## Tuning the effective hole mass of B6PN5 (R3) by biaxial strain in the (0001) plane

Using Quantum ESPRESSO 7.5 with revPBE, runs at several values of the biaxial strain in the (0001) plane are made until the effective hole mass of B6PN5 (R3) is within 0.004 mₑ of 0.769 mₑ. Before these calculations, all structures had been relaxed with PBEsol. Runs are available only at the following settings: -3.6, -2.4, -1.2 and 0 %.

Starting at 0 %, the calculation gives 1.352 mₑ. Since the first value, taken at one end of the available settings, was too high, the remaining candidates all lie on a single side. Next comes -2.4 %, and it gives 0.757 mₑ. Since the target falls between the values at -2.4 % and 0 %, -1.2 % is tried next. The result is 0.775 mₑ. Here the search runs out of settings. The result for -2.4 % and the result for -1.2 % sit on either side of 0.769 mₑ, but neither is within the tolerance. Of the two, -1.2 % comes closest with 0.775 mₑ. Joining the two results with a straight line reaches 0.769 mₑ near -1.6 %.